### Step by step: choosing the strain along [111] under uniaxial stress for a wanted volume per atom in TiN (rock salt)

For TiN (rock salt), we looked for the strain along [111] under uniaxial stress at which the volume per atom was 9.377 Å³, give or take 0.007 Å³. We ran PBEsol in Quantum ESPRESSO at one setting after another. We restricted ourselves to 0, +0.8, +1.6 and +2.4 %, because no calculations could be carried out at any other setting.

We started at +0.8 % and got 9.323 Å³.

We were too low at this stage. Since stretching a crystal usually gives it more volume, we moved to +1.6 %, on the side that should correct this. That run gave 9.358 Å³.

From the last two points, a straight line gave about +2.03 % for the target. The nearest available setting was +2.4 %. It gave 9.395 Å³.

Neither +1.6 % nor +2.4 % gave a result within the tolerance, although the target of 9.377 Å³ fell between them, and no setting lay between these two. The best we could do was +2.4 %, at 9.395 Å³. Drawing a straight line between the two results, we estimated that the target would be reached at about +2.01 %.

The table below lists all the runs described above, in the order in which they were made.

```
strain (%),volume per atom (Å³)
0.8,9.323
1.6,9.358
2.4,9.395
```